Looking through crystals of two elements for the required density

I have 11 crystals of two elements to choose from, and I want one with a density of 8.5 g/cm³ within 0.5 g/cm³. I compute the density for one candidate at a time, with PBE in the unnamed code. Here is the mean atomic mass of every candidate, known in advance.

```json
[
  {"candidate": "Al5Cl2", "structure": "P6/mmm", "mean atomic mass (u)": 29.40},
  {"candidate": "B2C", "structure": "P-6m2", "mean atomic mass (u)": 11.21},
  {"candidate": "CdW3", "structure": "Cu3Au type", "mean atomic mass (u)": 165.98},
  {"candidate": "Rb4As", "structure": "Pm-3m", "mean atomic mass (u)": 83.36},
  {"candidate": "Cu5Sn", "structure": "P-6m2", "mean atomic mass (u)": 72.74},
  {"candidate": "Zn3S2", "structure": "Fmm2", "mean atomic mass (u)": 52.05},
  {"candidate": "Co2W3", "structure": "P-6m2", "mean atomic mass (u)": 133.88},
  {"candidate": "KRu", "structure": "P4/nmm", "mean atomic mass (u)": 70.08},
  {"candidate": "CsBi3", "structure": "Cu3Au type", "mean atomic mass (u)": 189.96},
  {"candidate": "NiO", "structure": "CsCl type", "mean atomic mass (u)": 37.35},
  {"candidate": "GaP", "structure": "P4/nmm", "mean atomic mass (u)": 50.35}
]
```

Earlier results for crystals of two elements show that those with a higher mean atomic mass mostly have a higher density, and I used this to guide my choice.

I started with B2C. Its density comes out as 2.8 g/cm³. Since the result is too low, I moved to Cu5Sn, whose mean atomic mass is higher at 72.74 u. The result is 8.2 g/cm³. This crystal is the one that matches the target of 8.5 g/cm³, so the search is complete.